Candidates from crystals that contain oxygen with a prescribed band gap

This section describes a search among 15 crystals that contain oxygen for a band gap of 3.60 eV (tolerance 0.10 eV). Candidates were calculated sequentially with PBEsol in VASP.

Earlier calculations provide the formation energy for every candidate. These values are collected in the following table.

| candidate | structure | formation energy (eV/atom) |
|---|---|---|
| CaMoSnO6 | P312 | -2.1853 |
| Sc2Al4GaInO12 | P1 | -2.8836 |
| TlCuO | Cmcm | -0.4656 |
| BaNaNb2O6 | P4/mmm | -2.8264 |
| Lu2ScAlO6 | I4/m | -3.3452 |
| TaSbO4 | Pc | -2.2550 |
| WSiO4 | F-43m | -1.8366 |
| MgMnPtO4 | Imma | -1.4375 |
| NiCu2O4 | I4_1/a | -0.6250 |
| SiSnC2O8 | Imm2 | -1.6094 |
| BaHfGa2O6 | I-42m | -2.4352 |
| Ti2SnO | Cmmm | -1.2979 |
| CaLiSiHO4 | P2_1 | -2.5758 |
| MgTi2CdO6 | R3 | -2.6840 |
| Lu2MgSnO6 | P4/mmm | -2.4487 |

Among crystals that contain oxygen, a higher formation energy has in earlier results mostly gone with a smaller band gap. The selection of candidates was guided accordingly.

The first calculation, for Ti2SnO, yields a band gap of 0.00 eV. The result is under the target, so we moved to Lu2ScAlO6, a crystal with a lower formation energy (-3.3452 eV/atom). Its value is 3.57 eV. Its value matches the target of 3.60 eV within the tolerance, so this is the crystal being looked for.